Matching a required mean nearest-neighbour distance within a set of crystals of space group Pm-3m

Which of 9 crystals of space group Pm-3m has a mean nearest-neighbour distance of 1.888 Å, within 0.040 Å? Candidates were calculated one at a time using PBEsol in VASP. The candidates and their known mean atomic mass were as follows.

```
candidate  mean atomic mass (u)
NbV3C4                     36.7
SrB6                       21.8
La3InC                    108.7
Mn3NiN                     47.5
In4CN3                     64.2
Y3BiSe4                    98.9
Rb3AgBr4                   85.5
V3WC4                      48.1
DyRh3C                     96.6
```

The choice was guided by earlier results for crystals of space group Pm-3m, among which a higher mean atomic mass mostly went with a larger mean nearest-neighbour distance. Run one was done for La3InC and gave 2.797 Å. Too high. The next candidate, V3WC4, had a lower mean atomic mass (48.1 u) and gave 2.095 Å. A linear estimate from the last two results placed the target near a mean atomic mass of 30.2 u. The closest remaining candidate, NbV3C4 at 36.7 u, returned 2.111 Å. Against expectation from the mean atomic mass, the result for NbV3C4 moved away from the target. The search was continued. To bring the value down, a lower mean atomic mass was needed. SrB6, at 21.8 u, was calculated and returned 1.890 Å. This crystal fulfilled the target, 1.888 Å, and the search ended after four runs.